Let's search 10 crystals that contain nitrogen for one whose minimum direct gap comes to 5.1 eV, within 0.2 eV, calculating one candidate at a time with HSE03 in VASP. One thing to keep in mind is that the structures were relaxed beforehand with a different method, PBE. Each candidate comes with a known mean atomic mass:

```
candidate  structure  mean atomic mass (u)
Ge2N2O        Cmc2_1                  37.9
Sc2InN3       I4/mmm                  41.1
YScN2         P4/mmm                  40.5
ScGaInN3        P3m1                  45.3
Sn3N4         P6_3/m                  58.9
YAlGa2N4          Pm                  38.9
NaNO3           R-3c                  17.0
Y3GaIn2N6       P4mm                  54.2
SiGeN2O           Cm                  28.9
InP2N3            Cm                  36.5
```

Going by earlier results for crystals that contain nitrogen, those whose mean atomic mass is higher mostly have a minimum direct gap that is smaller. That steers the next pick. The search opens with Sc2InN3, with a minimum direct gap of 1.4 eV. The result lies below the target. The next candidate therefore has a lower mean atomic mass, namely NaNO3 at 17.0 u, and gives 5.0 eV. Here we have it: this crystal is the one we wanted.